Selecting from films that contain germanium by their work functions

Which of 14 films that contain germanium has a work function of 4.86 eV, within 0.06 eV? To answer this, PBEsol calculations are run in VASP 6.6.1 on one candidate after another. The following table collects the mean nearest-neighbour distance of every candidate, taken from earlier calculations.

| candidate | crystal structure | film | mean nearest-neighbour distance (Å) |
|---|---|---|---|
| Sr5Zn2Si5Ge3(11-20) | – | 11 Å, Zn at the surface | 2.68 |
| RhGe(001) | Pnma | 9.7 Å | 2.44 |
| Pd2SiGe(100) | Pmn2_1 | 3.4 Å | 2.33 |
| NiPtGe2(010) | Pmc2_1 | 6.0 Å | 2.39 |
| Si3GeC2(010) | Cc | 15.2 Å | 1.96 |
| MgGeSeO2(100) | – | 11 Å, Se at the surface | 1.98 |
| MnCo2Ge(110) | Heusler | 6.0 Å | 2.39 |
| GePbC(11-20) | P-3m1 | 5.8 Å | 1.99 |
| CrGeTe2(001) | Pnnm | 6.1 Å | 2.78 |
| NiGe(100) | Pnma | 10.6 Å | 2.34 |
| GeSn3(001) | C2/c | 6.0 Å | 2.85 |
| TaSiGe(0001) | P3_212 | 13.3 Å | 2.60 |
| Ni2Pt2Si3Ge(010) | – | 11 Å, Ge at the surface | 2.36 |
| Zr2Pt6Si3Ge(100) | – | 7 Å, Zr at the surface | 2.47 |

For films that contain germanium, it is known from earlier results that the mean nearest-neighbour distance and the work function mostly move in opposite directions: those with a larger mean nearest-neighbour distance tend to have a smaller work function. This served as a guide in choosing. As a starting point, RhGe(001) is calculated, giving a work function of 4.62 eV. As this is below the target, the next candidate is Pd2SiGe(100), whose mean nearest-neighbour distance of 2.33 Å is smaller. Its calculation yields 4.77 eV. The value falls short of the target, and the search therefore moves to a smaller mean nearest-neighbour distance. For MgGeSeO2(100), with a mean nearest-neighbour distance of 1.98 Å, the result is 4.38 eV. The calculation for MgGeSeO2(100) departs from the expected trend and moves away from the target. This indicates that other factors besides the mean nearest-neighbour distance play a part. The search continues with the remaining candidates. Since the result lies below the target, the next candidate should have a smaller mean nearest-neighbour distance. This is Si3GeC2(010), with 1.96 Å, and its calculation gives 4.89 eV. With this result the search is complete: this crystal is the one that was looked for, and it took four runs to find it.